Among 11 crystals of two elements, a crystal with a density of 10.268 g/cm³, within 0.600 g/cm³, is sought. Candidates are calculated one after the other with MEAM in LAMMPS.

The following table gives the mean atomic mass, already known, for each candidate.

| candidate | structure | mean atomic mass (u) |
|---|---|---|
| TiPd3 | Cu3Au type | 91.78 |
| AlNi | Pmmn | 42.84 |
| Ti3Ni | P6_3/mmc | 50.57 |
| VPt2 | Immm | 147.03 |
| MnFe2 | CdI2 type | 55.54 |
| Ni2Cu3 | C2/m | 61.60 |
| Ni3Pt | C2/m | 92.79 |
| Si5C3 | Pm | 22.06 |
| Ni3Pt5 | Cmm2 | 143.93 |
| LiMg7 | Im-3m | 22.13 |
| CoPd | P3m1 | 82.68 |

For crystals of two elements, it is known from earlier results that a higher mean atomic mass mostly goes with a higher density. Candidates are chosen with this in mind. A first calculation was made for Ni3Pt5, giving 17.543 g/cm³. Since the result was too high, CoPd was chosen next for its lower mean atomic mass of 82.68 u. A value of 10.501 g/cm³ was obtained. The target is reached with CoPd, whose result is 10.501 g/cm³, after two runs.